Which of 9 crystals that contain aluminium has an effective electron mass of 0.309 mₑ, within 0.009 mₑ? We calculate the effective electron mass for one candidate at a time. Each run uses PBE in Elk. For each candidate, the minimum direct gap is already known from previous calculations. The table collects them.

```
candidate  structure  minimum direct gap (eV)
Al2SbAs        P-4m2                      0.7
ScAlN2        P4/mmm                      0.7
Al3SbAsP        P3m1                      0.6
Al4As3P        P-43m                      1.4
AlAgO2           R3m                      1.6
LiAlO2          R-3m                      6.3
Al4Sb3As       P-43m                      0.9
ScAlN2          R-3m                      2.6
NaAlO2          R-3m                      4.8
```

The choice is guided by earlier results for crystals that contain aluminium. In those, the minimum direct gap and the effective electron mass mostly increase together. A larger minimum direct gap therefore points to a larger effective electron mass.

1. The first candidate is NaAlO2. Its effective electron mass comes out as 0.385 mₑ.
2. Too high. We move to a smaller minimum direct gap and choose ScAlN2 (R-3m) (2.6 eV). The result is 0.375 mₑ.
3. This is too high. So we pick a crystal with a smaller minimum direct gap: AlAgO2, with 1.6 eV. It gives 0.310 mₑ.

The search ends with AlAgO2. Its value of 0.310 mₑ meets the target of 0.309 mₑ. It took three runs.